## Finding a crystal with a chosen ionisation energy among films with (11-20) faces

I look for an ionisation energy of 5.6 eV, within 0.2 eV, among 9 films with (11-20) faces. Each candidate is calculated separately with HSEsol in VASP 6.6.1. Structural relaxation was done separately, with LDA.

Each candidate's band gap, taken from earlier calculations, is shown below.

| candidate | crystal structure | film | band gap (eV) |
|---|---|---|---|
| TlBiTeSe(11-20) | R3m | 4.3 Å | 1.75 |
| NaYF4(11-20) | R-3m | 5.7 Å | 7.98 |
| Cd2TeSe(11-20) | P3m1 | 11.0 Å | 2.10 |
| ScAlCu2O4(11-20) | P-3m1 | 7.5 Å | 3.02 |
| BP(11-20) | wurtzite | 9.5 Å | 1.86 |
| AlIn2Sb3(11-20) | P3m1 | 9.0 Å | 1.26 |
| Na2YTlF8(11-20) | – | 8 Å, Tl at the surface | 5.42 |
| NaNbSeS(11-20) | P-6m2 | 8.5 Å | 0.47 |
| ScAlN2(11-20) | R3m | 9.7 Å | 3.10 |

Earlier results for films with (11-20) faces show that those with a larger band gap mostly have a higher ionisation energy. I use this to choose candidates.

I start with AlIn2Sb3(11-20). Its ionisation energy comes out at 5.1 eV. That is below the target. Next is BP(11-20), with a larger band gap of 1.86 eV. Result: 5.9 eV. The last two results, joined by a straight line, point to a band gap of about 1.63 eV. I pick TlBiTeSe(11-20), at 1.75 eV, and get 5.2 eV. I made three runs in total and found nothing. Judging by those results and the search rule, the wanted band gap lies between 1.75 eV and 1.86 eV. I have no untried candidate there. The closest I got was 5.9 eV, for BP(11-20).